# Strain along [001] under uniaxial stress and the mean nearest-neighbour distance of Si3SnO8 (P2/m)

For Si3SnO8 (P2/m), the strain along [001] under uniaxial stress is sought at which the mean nearest-neighbour distance equals 1.8119 Å, with a tolerance of 0.0007 Å. The values are obtained from calculations with PBEsol in VASP. Only the settings -1.5, -0.75, 0, +0.75 and +1.5 % are accessible to calculation.

An initial calculation at −1.5 % yields 1.8051 Å.

The result so far is too low. The relation that stretching a crystal usually moves its atoms apart determines the side on which the search continues, and the calculation at −0.75 % yields 1.8083 Å.

A straight line fitted to the last two values meets the target at approximately +0.09 %. The run at 0 %, the setting closest to this estimate, returns 1.8118 Å.

This agrees with the target within the tolerance, so no further calculation is required.